## Solution: the biaxial strain in the (001) plane needed for a given volume per atom of Zr6AlSb (C2/m)

Problem: find the biaxial strain in the (001) plane for which the volume per atom of Zr6AlSb (C2/m) is 22.226 Å³, within 0.030 Å³. Method: calculations with SevenNet-l3i5, carried out in SevenNet 0.13.0. The available settings are -2, -1, 0, +1 and +2 %, and no other values can be run.

The first run, at +1 %, gives 22.110 Å³. It is known that stretching a crystal usually gives it more volume. Since the value so far is too low, this points the search toward +2 %, and that setting gives 22.241 Å³. This meets the target of 22.226 Å³ within the tolerance, and the search ends.